In this exercise, the band gap of 9 crystals of space group P3m1 is calculated one at a time with vdW-DF-C09 in SIESTA until one comes within 0.060 eV of 1.447 eV. Before these calculations, the structures had been relaxed with another method, PBE. For every candidate, the mean atomic mass is already available:

| candidate | mean atomic mass (u) |
|---|---|
| Y2Al5BN8 | 27.22 |
| AlInSbAs | 84.62 |
| Zr3CoNi2Si3 | 59.36 |
| CoNiRuSi6 | 43.02 |
| YAlBN3 | 28.12 |
| MgZn3O4 | 35.56 |
| MgZnCdO3 | 41.68 |
| GaCu | 66.63 |
| Y3Al2BN6 | 34.63 |

To pick the next candidate, we use a trend seen in earlier results for crystals of space group P3m1: a higher mean atomic mass mostly comes with a smaller band gap. The first candidate is CoNiRuSi6, with a band gap of 0.000 eV. With the value below the target, Y2Al5BN8 is chosen for its lower mean atomic mass of 27.22 u. It yields 1.565 eV. Drawing a straight line through the last two results gives a mean atomic mass of about 28.41 u. The closest remaining candidate is YAlBN3, at 28.12 u, which gives 1.483 eV. Since the result lies within the tolerance, the search is over and this crystal is the one sought.